At which share of Se replaced by S does the mean nearest-neighbour distance of AgBiSe2 (R-3m) come to 2.915 Å, within 0.005 Å? Calculations with PET-OMat-S, carried out in UPET 0.3.1, are used to answer this. Runs are possible at 0, 12.5, 75 and 100 %, and at no intermediate or other setting.

The initial calculation at 100 % yields 2.813 Å.

The first run, at the extreme setting, gave a value that was too low, which leaves only one direction open. The run at 75 % comes next and yields 2.819 Å.

The result moved toward the target without reaching it, so 0 %, further on, is tried next. The result is 2.912 Å.

The result agrees with the target of 2.915 Å within the tolerance, so the search is complete after three runs.